One candidate at a time, the minimum direct gap is calculated with PBE in FLEUR MaX-R8.1 until one of 14 crystals that contain sulfur gives 0.73 eV within 0.08 eV. Before these calculations, each structure was relaxed with PBEsol.

The mean atomic mass is already known for each candidate:

```
candidate	structure	mean atomic mass (u)
SnS2	Fd-3m	60.9
Mn2SeS	R-3m	55.2
ZnS	R3m	48.7
Cd4TeS3	P-4m2	84.2
Cd6SeS5	P-4m2	76.1
ZrSO	P4/nmm	46.4
RbScS2	R-3m	48.6
Pb3SeS2	P-3m1	127.4
Zn2SeS	Cm	60.4
Pb3Se2S	P-3m1	135.3
NaNbS2	P6_3/mmc	45.0
ZnAg2SnS4	I-42m	66.0
ZnCd2S3	I-4m2	64.4
Zn6TeSeS4	P3m1	60.6
```

Guide for the search: in crystals that contain sulfur, earlier results pair a higher mean atomic mass mostly with a smaller minimum direct gap.

1. First candidate: Pb3Se2S, with a minimum direct gap of 0.25 eV.
2. Being below the target, this result points to a crystal with a lower mean atomic mass. Pb3SeS2, whose mean atomic mass is 127.4 u, gives 0.29 eV.
3. Since the value is below the target, Cd4TeS3 follows, with its lower mean atomic mass of 84.2 u. It gives 0.60 eV.
4. From a linear estimate the target lies at a mean atomic mass of about 66.1 u. ZnAg2SnS4, with 66.0 u, comes nearest of those left and gives 0.23 eV.
5. Contrary to the expected trend, ZnAg2SnS4 ends up further from the target. The mean atomic mass does not account for everything. A lower mean atomic mass should raise the result. Candidate ZrSO (46.4 u) gives 0.69 eV.

That matches the target within tolerance. The search ends with this crystal.